## Finding a match for a specified mean nearest-neighbour distance among crystals of space group Amm2 that contain nitrogen

The goal was to identify which of 10 crystals of space group Amm2 that contain nitrogen has a mean nearest-neighbour distance of 2.0966 Å to within 0.0200 Å. For this purpose, the mean nearest-neighbour distance was calculated with PBEsol in VASP, one candidate after another.

As a guide to the search, the table below lists the mean atomic mass of each candidate, which is already known.

\begin{tabular}{lr}
\hline
candidate & mean atomic mass (u) \\
\hline
AlB3P2N2 & 18.67 \\
HfTaN2 & 96.86 \\
InB3P2N2 & 29.65 \\
AlB3N4 & 14.43 \\
ZrTi3N2 & 43.81 \\
Zr2TiMoN2 & 59.05 \\
TaW2MoN4 & 87.58 \\
TaWN2 & 98.20 \\
Sc3Ta3Ga2N2 & 84.52 \\
GaB3P2N2 & 24.01 \\
\hline
\end{tabular}

The choice of candidates was guided by earlier results for crystals of space group Amm2 that contain nitrogen, in which a higher mean atomic mass mostly goes together with a larger mean nearest-neighbour distance. The initial calculation, for HfTaN2, gives 2.1992 Å. As the value lies above the target, the search continued with Sc3Ta3Ga2N2, which has a lower mean atomic mass of 84.52 u and gives 2.2814 Å. Contrary to the rule of thumb, the result for Sc3Ta3Ga2N2 moved away from the target, indicating that the mean atomic mass is not the sole factor, and the search continued with the remaining candidates. As the value lies above the target, the search continued with Zr2TiMoN2, which has a lower mean atomic mass of 59.05 u and gives 2.1078 Å. With agreement within the tolerance, this crystal is the one sought, found after three runs.